Searching crystals of space group P3m1 for a chosen maximum zone-centre phonon frequency without LO shift

To find which of 11 crystals of space group P3m1 reached a maximum zone-centre phonon frequency without LO shift of 238.3 cm⁻¹, within 20.0 cm⁻¹, candidates were calculated singly with PBE in the unnamed code. The bulk modulus of the candidates had been calculated before, and the values appear in the table below.

```
candidate	bulk modulus (GPa)
AlIn2As3	49.52
CdHg2Te2Se	36.92
Sc3Ga5N8	152.41
CdHgTeS	39.58
VSiC2	205.45
Al3GaIn2Sb6	43.00
GaBPN	155.71
SiPb3Se	19.69
Si3Ge3Sn2	58.51
Mg3HgSeS3	51.00
SiGe11	61.15
```

Among crystals of space group P3m1, a higher bulk modulus had mostly gone together with a higher maximum zone-centre phonon frequency without LO shift in earlier results. The search made use of this.

1. The first candidate was CdHg2Te2Se, with a maximum zone-centre phonon frequency without LO shift of 147.9 cm⁻¹.
2. With the result too low, the next pick was SiGe11, whose bulk modulus was higher at 61.15 GPa. It gave 370.2 cm⁻¹.
3. The last two points, on a straight line, placed the target at a bulk modulus of about 46.77 GPa. Among those left, AlIn2As3 with 49.52 GPa came closest. Its result was 346.0 cm⁻¹.
4. With the result too high, the next pick was CdHgTeS, whose bulk modulus was lower at 39.58 GPa. It gave 239.3 cm⁻¹.

This was the crystal in question, since its value lay within the tolerance of the target.